Which of 15 crystals that contain aluminium has a volume per atom of 19.3 Å³, within 0.6 Å³? The volume per atom is calculated with PBE+D3(BJ) in GPAW, one candidate at a time. Each candidate's mean atomic mass is already available. Here they are.

<table>
<tr><th>candidate</th><th>structure</th><th>mean atomic mass (u)</th></tr>
<tr><td>TiAl2PbO6</td><td>P-3m1</td><td>41</td></tr>
<tr><td>AlGa4InAs6</td><td>C222</td><td>73</td></tr>
<tr><td>LiAl</td><td>Fd-3m</td><td>17</td></tr>
<tr><td>Al4TeSe2S</td><td>P3m1</td><td>53</td></tr>
<tr><td>Al3Ga5Se6S2</td><td>P3m1</td><td>60</td></tr>
<tr><td>Al4Te2SeS</td><td>P31m</td><td>59</td></tr>
<tr><td>TaAlO4</td><td>P-6m2</td><td>45</td></tr>
<tr><td>LiAlCl4</td><td>P-4m2</td><td>29</td></tr>
<tr><td>AlGaCl6</td><td>C2</td><td>39</td></tr>
<tr><td>AlGa2P3</td><td>P3m1</td><td>43</td></tr>
<tr><td>Al2Ga6TeSe7</td><td>P3m1</td><td>72</td></tr>
<tr><td>AlInSbAs</td><td>Pmm2</td><td>85</td></tr>
<tr><td>Al2Cu</td><td>antifluorite</td><td>39</td></tr>
<tr><td>Al2SbP</td><td>P-6m2</td><td>52</td></tr>
<tr><td>Al2InP3</td><td>P3m1</td><td>44</td></tr>
</table>

Earlier results for crystals that contain aluminium show that those with a higher mean atomic mass mostly have a larger volume per atom, which helps guide the choice.

For the first candidate, Al2InP3, the calculated volume per atom is 21.9 Å³. Too high, so the next pick has a lower mean atomic mass. That is AlGaCl6, at 39 u, and it comes out at 22.6 Å³. Against the rule of thumb, AlGaCl6 took the result further from the target. Clearly mean atomic mass is not the whole story, and we continue. To bring the value down toward the target, we try a lower mean atomic mass. LiAlCl4, at 29 u, gives 19.6 Å³. This crystal meets the target, so the search is done.